## A search over the pressure for a target volume per atom of Al3Co2CuW2 (Pmmm)

Calculations with PBE in Quantum ESPRESSO are used to find a pressure for Al3Co2CuW2 (Pmmm). At that setting, the volume per atom should equal 12.9 Å³ within 0.1 Å³. Calculations are available only at the following settings: 0, 4, 8 and 12 GPa.

The first setting is 0 GPa. It gives 13.4 Å³. So far the result is too high. It is known that pressure lowers the volume per atom. The search therefore moves to 4 GPa. The value there is 13.2 Å³. This moved toward the target but stopped short. A run further along, at 8 GPa, gives 12.9 Å³. The result is close enough to 12.9 Å³. The search is complete after three runs.

For reference, the runs are listed below in the order in which they were made.

```
pressure (GPa)  volume per atom (Å³)
0                               13.4
4                               13.2
8                               12.9
```